The question here is at which thickness of a film with (11-20) faces the minimum direct gap of CdO (wurtzite) reaches 0.547 eV, within 0.040 eV. We'll answer it with PBEsol calculations in Quantum ESPRESSO 7.5. We can only run it at 3.6, 5.4, 7.2 and 9.1 Å, so those are the settings to pick from.

First try: 5.4 Å, which gives 0.881 eV. That's too high, and from one run we can't tell which way to go, so we try 7.2 Å. It gives 0.735 eV. That moved us toward the target but not all the way, so we push on to 9.1 Å. It gives 0.564 eV. That lands inside the tolerance around the target of 0.547 eV, so we stop.

Putting all of those runs in one place, in order, gives the following table.

| thickness (Å) | minimum direct gap (eV) |
|---|---|
| 5.4 | 0.881 |
| 7.2 | 0.735 |
| 9.1 | 0.564 |